We have 11 crystals of space group P1 and want one with a minimum direct gap of 3.10 eV, give or take 0.06 eV. The minimum direct gap is calculated with PBE, using SIESTA, for one crystal at a time. Earlier calculations provide the formation energy for all candidates, listed here.

| candidate | formation energy (eV/atom) |
|---|---|
| Mg4SiGe2SnN8 | -0.735 |
| Si2GeSn3Se12 | -0.252 |
| Al3Ga5O12 | -2.199 |
| Mg3ZnSi2Ge2N8 | -0.910 |
| Mg4Hf2SiSnN8 | -1.146 |
| Zr3HfO8 | -3.591 |
| Mg4Zr2SiSnN8 | -1.119 |
| Si2GeSn3S12 | -0.354 |
| Si2GeSn3O12 | -1.661 |
| Al3In5O12 | -2.030 |
| Mg3CdSi2Ge2N8 | -0.840 |

Earlier results for crystals of space group P1 show that those with a higher formation energy mostly have a smaller minimum direct gap. We use this to guide the choice.

We begin with Si2GeSn3Se12, which gives 1.00 eV. Too low. We therefore choose Al3Ga5O12, with a lower formation energy of -2.199 eV/atom, and obtain 3.07 eV. This crystal is the one we were looking for, since its result lies within the tolerance of the target.